Task: find the strain along [1-100] under uniaxial stress at which Si9Ge (R3m) has a uniaxial stress of -1.310 GPa, within 0.200 GPa. The runs use SevenNet-0 in SevenNet. The choice of setting is limited to -2, -1, +1 and +2 %.

At -2 %, the first run gives -2.418 GPa. So far the value is too low. Since more stretching needs more tensile stress, we move to -1 %. The result is -1.249 GPa. That is close enough. The search took two runs. Between the runs, the value would be exactly -1.310 GPa at about -1.05 %.